Calculations with PET-OMat-S+D3(BJ), performed in UPET, are used to find the share of Ga replaced by In that brings the mean nearest-neighbour distance of AlGa4AsP4 (Cm) to 2.479 Å within 0.006 Å. The set of settings for which runs are possible is limited to 0, 25, 50, 75 and 100 %.

The search is started at 75 %, which yields 2.427 Å. The result falls short of the target. The direction of change cannot be inferred from one run alone, so a second run is made at 50 %. It gives 2.409 Å.

The previous step went in the wrong direction, so the next calculation is performed at 100 %, on the other side, and gives 2.483 Å. The result therefore agrees with the target of 2.479 Å within the tolerance, so no further runs were made. In total, three runs were required. An interpolation between the runs places the exact value of 2.479 Å at about 98.2 %.